Choosing the shear strain between [100] and [001] that gives Pt2Si (I4/mmm) a wanted maximum zone-centre phonon frequency without LO shift

This search concerns Pt2Si (I4/mmm) and its maximum zone-centre phonon frequency without LO shift. The target is 352.63 cm⁻¹, with a tolerance of 0.80 cm⁻¹. The setting to vary is the shear strain between [100] and [001], and the runs use PBEsol in Quantum ESPRESSO 7.5. Runs can be carried out at 0, +1.12, +2.25 and +3.38 % and at no other settings.

The first setting tried is +3.38 %. The calculation gives 360.15 cm⁻¹. With the starting setting at the edge of what is available and its result above the target, the search can only proceed in one direction. It moves to +2.25 %, where the calculation returns 353.04 cm⁻¹. This is within the tolerance of the target. The search stops here.